The search is for one of 11 crystals that contain tin with a formation energy of -0.8132 eV/atom, give or take 0.0900 eV/atom. Each candidate is calculated in turn with SevenNet-0 in SevenNet. Here is the known mean atomic mass for each candidate:

\begin{tabular}{lrr}
\hline
candidate & structure & mean atomic mass (u) \\
\hline
SnSb & CsCl type & 120 \\
CaSnS2 & R-3m & 56 \\
Cu3AuSn4 & P2/m & 108 \\
Sn2Pb3Se3S2 & R-3m & 116 \\
CsSnF3 & R3c & 62 \\
Mg2Sn2PbS5 & I4/mmm & 65 \\
HfSn3O8 & P-4m2 & 55 \\
CeLuSn6 & P4/mmm & 128 \\
KLaSn2O6 & P4/mmm & 51 \\
ZrSiGeSnO8 & Pm & 37 \\
Si2Sn3 & Cm & 82 \\
\hline
\end{tabular}

Earlier results for crystals that contain tin offer a useful guide: those with a higher mean atomic mass mostly have a higher formation energy as well.

The search begins with ZrSiGeSnO8, giving -2.2323 eV/atom.

The result is below the target, so we turn to a crystal with a higher mean atomic mass, namely Si2Sn3 (82 u), which gives 0.1407 eV/atom.

The linear estimate from the last two results is a mean atomic mass of about 64 u. That makes Mg2Sn2PbS5, with 65 u, the nearest remaining match, and it gives -0.7776 eV/atom.

With this result, the search is over: this is the crystal we wanted, found after three runs.